# Screening films that contain carbon for a target work function

Calculations with PBE in VASP are carried out on 13 films that contain carbon, one at a time, to find one with a work function of 4.91 eV, within 0.09 eV.

The following table gives the mean nearest-neighbour distance of each candidate, taken from previous calculations.

```
candidate      crystal structure                    film  mean nearest-neighbour distance (Å)
Hf3TiCN3(110)               P4mm                   6.8 Å                                 2.16
Ta2C(10-10)            CdI2 type                   8.1 Å                                 2.15
Hf4CN(100)                  Cmmm                   7.6 Å                                 2.23
ScVC2(11-20)                R-3m                   4.6 Å                                 2.06
TaC(110)               rock salt                  11.1 Å                                 2.19
Zr3CN2(10-10)              P-3m1                   8.5 Å                                 2.16
Nb2C(11-20)            CdI2 type                   7.8 Å                                 2.12
Pd2BC2(110)               I4/mmm                   6.1 Å                                 1.70
TiSiC2(11-20)               P3m1                   4.8 Å                                 1.89
Zr5CN4(110)               I4/mmm                   6.9 Å                                 2.24
TiWC2(10-10)                R-3m                   5.3 Å                                 1.99
VCrBC(110)                     –  8 Å, Cr at the surface                                 2.01
TiNbC2(10-10)               R-3m                   4.5 Å                                 2.03
```

The selection of candidates is guided by earlier results for films that contain carbon, in which a larger mean nearest-neighbour distance mostly goes with a smaller work function.

The first candidate is TiWC2(10-10), whose work function comes out as 4.40 eV. This is too low, so a crystal with a smaller mean nearest-neighbour distance is chosen next: TiSiC2(11-20), with a mean nearest-neighbour distance of 1.89 Å. It gives 4.17 eV. The calculation for TiSiC2(11-20) moves the result away from the target. Since this contradicts the rule of thumb, the mean nearest-neighbour distance cannot be the only relevant factor. The search proceeds with the remaining candidates. Being below the target, this result points to a crystal with a smaller mean nearest-neighbour distance. Pd2BC2(110), whose mean nearest-neighbour distance is 1.70 Å, gives 4.95 eV. With this result the search is complete after three runs. The crystal matches 4.91 eV within the tolerance.